Screening crystals that contain aluminium for a target longitudinal speed of sound

The question is which of 12 crystals that contain aluminium reaches a longitudinal speed of sound of 4.07 km/s, with a tolerance of 0.10 km/s. Candidates are calculated individually with MACE-MPA-0 in MACE. The candidates and their known mean atomic mass are as follows.

```
candidate,structure,mean atomic mass (u)
AlGaIn3As5,R3m,82
AlCdCoRu,P4mm,75
Al3NiCuRu,P3m1,51
VMn2Al,P4_2/mmc,47
AlAgSeS,I2_12_12_1,61
AlGaBP3,P3m1,33
Ba2AlSbO6,Fm-3m,52
Ca2TaAlO6,P4/mmm,38
AlIn2AsP2,I-4m2,66
BaAl2PbO6,P4/mmm,49
TiAlO3,R3c,25
Al8Co3Ni2Cu3,Pmm2,44
```

The candidates are crystals that contain aluminium. For such crystals that contain aluminium, earlier results link a higher mean atomic mass with a lower longitudinal speed of sound in most cases. The choice relies on this link.

For the first candidate, AlGaBP3, the longitudinal speed of sound comes out as 6.74 km/s. Since the value is above the target, a crystal with a higher mean atomic mass is chosen next. This is AlIn2AsP2 (66 u), which gives 5.11 km/s. Above target. Next is AlGaIn3As5, chosen for its higher mean atomic mass (82 u), with the result 4.16 km/s. This crystal meets the target, which ends the search.